Candidate by candidate, PET-OMAD-S calculations in UPET 0.3.1 test 12 crystals that contain copper for a longitudinal speed of sound within 0.09 km/s of 3.57 km/s.

The search can draw on the mean atomic mass, known for all candidates and listed below.

```
candidate      structure  mean atomic mass (u)
CuAg2Pb           Pmn2_1                121.62
AlCuAg2           P4/mmm                 76.57
Y3Mg3CuAg2          Amm2                 68.77
CuInS2             P-4m2                 60.62
Cu2HgPbSeS3           Cc                 88.75
Sc4Cu3Ru           Im-3m                 58.94
Cu4IBr3            P-43m                 77.60
Cu2HgBr4           I-42m                 92.47
RbCu4S3           P4/mmm                 54.48
SrCu2Se2          I4/mmm                 74.53
CuS          zinc blende                 47.80
LiCu2Si          Heusler                 40.53
```

For crystals that contain copper, earlier results link the two properties in opposite directions: where the mean atomic mass is higher, the longitudinal speed of sound is mostly lower. That pattern steers the search.

We begin with CuInS2, which gives 4.64 km/s.

Too high. We turn to Cu2HgBr4, whose mean atomic mass is higher at 92.47 u, and obtain 2.10 km/s.

A linear estimate places the target at a mean atomic mass of about 74.04 u. The candidate nearest to that is SrCu2Se2, at 74.53 u, and it gives 3.85 km/s.

The last two results, joined by a straight line, suggest a mean atomic mass of about 77.40 u. Among those left, Cu4IBr3 (77.60 u) fits best. Its result is 3.51 km/s.

The result meets the target of 3.57 km/s, so this crystal is the answer.